Using the unnamed code at the PBE level, we searched for the share of Sn replaced by Si giving Ge5Sn3 (Amm2) a lattice parameter b of 8.4243 Å, within 0.0300 Å. The settings open to us are limited to 0, 33.3, 50, 83.3 and 100 %.

The run at 100 % comes out at 7.9698 Å. Starting from an extreme setting gave a value below the target. That leaves only the settings on one side, and 50 % comes next, at 8.3122 Å. From the last two runs, a linear estimate gives roughly 34 %. The run at 33.3 %, the closest available, yields 8.4375 Å. Close enough to 8.4243 Å, so the search is complete.